### Biaxial strain in its plane and the electron affinity of BN (single layer)

Target: an electron affinity of 1.372 eV for BN (single layer), within 0.020 eV. Variable: biaxial strain in its plane. Method: PBEsol in VASP. Only the following settings are available: -1, 0, +1 and +2 %.

First run: -1 %, giving 1.141 eV. The first run used a setting at one end of the range. Its result was too low. Only settings on one side remain. The next run uses +1 % and gives 1.372 eV. The target was 1.372 eV. This result is within the tolerance, so the search ends.